## Search among crystals of space group P3m1 that contain nitrogen for a given formation energy

Among 10 crystals of space group P3m1 that contain nitrogen, one with a formation energy of 0.412 eV/atom, within 0.060 eV/atom, is to be found. Candidates are calculated one at a time with PBE in VASP.

Earlier calculations give the following values of volume per atom for the candidates.

| candidate | volume per atom (Å³) |
|---|---|
| MgSiN2 | 11.085 |
| Al5In2BN8 | 11.346 |
| NbSiN2 | 11.133 |
| GaBiN2 | 16.468 |
| Y3Sc2GaN6 | 12.818 |
| CdSnSbN | 25.664 |
| HfTaVN3 | 10.448 |
| Nb4Mo2C3N3 | 10.666 |
| InAlN2 | 13.270 |
| EuSnSbN | 24.667 |

Previous results for crystals of space group P3m1 that contain nitrogen indicate that a larger volume per atom mostly comes with a higher formation energy. Candidates were chosen with this in mind. A first calculation, for Nb4Mo2C3N3, gives -0.644 eV/atom. The value lies below the target. A larger volume per atom is therefore sought, and EuSnSbN, at 24.667 Å³, gives -0.022 eV/atom. Too low. Next comes CdSnSbN, whose volume per atom is larger (25.664 Å³). Result: 0.382 eV/atom. The crystal sought has been found.